The task is to find a crystal with a transverse speed of sound of 2.2 km/s, within 0.1 km/s, among 10 crystals of space group P4mm. The transverse speed of sound of each candidate is computed separately with PET-OMat-S in UPET.

For each candidate, the volume per atom from earlier calculations is:

| candidate | volume per atom (Å³) |
|---|---|
| Ni2Pt2SiGe | 13.41 |
| TiVMnNi | 12.68 |
| Ti2TaWN2 | 12.53 |
| MnNi3Pt4 | 13.67 |
| FeCoNi2Si8 | 13.02 |
| VAlCoCu | 12.38 |
| MnFeCo3Pt3 | 13.15 |
| MnFeCo3Pd3 | 13.10 |
| MnFeCo3Ni3 | 11.11 |
| Al4CoRh2Ru | 13.07 |

In earlier results for crystals of space group P4mm, crystals with a larger volume per atom mostly have a lower transverse speed of sound. This rule, which applies to crystals of space group P4mm, directs the search.

For FeCoNi2Si8, the first candidate, the calculation gives 3.2 km/s. The value exceeds the target, so the choice moves to a larger volume per atom. MnNi3Pt4 (13.67 Å³) gives 2.2 km/s. This crystal is the one sought, and the search ends.